This section determines, by PBE calculations in VASP 6.6.1, the pressure that brings the mean nearest-neighbour distance of Y2GaIn2As (Amm2) to 2.9536 Å with a tolerance of 0.0010 Å. Calculations can be run only at the following settings: 0, 0.5, 1 and 1.5 GPa.

Starting at 0 GPa yields 2.9722 Å. It is known that pressure usually brings the atoms closer together. With the present value too high, the search therefore moves to 0.5 GPa, which returns 2.9657 Å. The last two points, joined by a straight line, meet the target at around 1.43 GPa. Taking the nearest available setting, 1.5 GPa, the result is 2.9531 Å. That lies within tolerance of the target of 2.9536 Å, and the search stops after three runs.